This search looks for the pressure at which the density of SrHfO3 (cubic perovskite) comes to 7.908 g/cm³, within 0.020 g/cm³, using rSCAN in VASP 6.6.1. We can run calculations only at 0, 3, 6 and 9 GPa.

A first run at 0 GPa returns 7.572 g/cm³.

Because pressure raises the density, a result that is too low points to 6 GPa as the next setting. That run gives 7.810 g/cm³.

A straight line through the last two runs reaches the target at about 8.5 GPa. The nearest available setting is 9 GPa, which gives 7.920 g/cm³.

With the result inside the tolerance around the target of 7.908 g/cm³, the search finishes after three runs.

The table below gives each run in turn, in the order in which it was made.

```
pressure (GPa),density (g/cm³)
0,7.572
6,7.810
9,7.920
```